### Pressure needed for a given density in HfMoCN (P-6)

Goal: find the pressure at which the density of HfMoCN (P-6) reaches 10.716 g/cm³, within 0.020 g/cm³. Calculations with PBEsol in VASP. Only 0, 4, 8 and 12 GPa are open for calculation.

Starting at 4 GPa: 10.861 g/cm³. As pressure raises the density, a value that is too high calls for a step toward 0 GPa. That run gives 10.706 g/cm³. The target is met within tolerance after two runs. No further runs. An interpolation puts exactly 10.716 g/cm³ at roughly 0.26 GPa.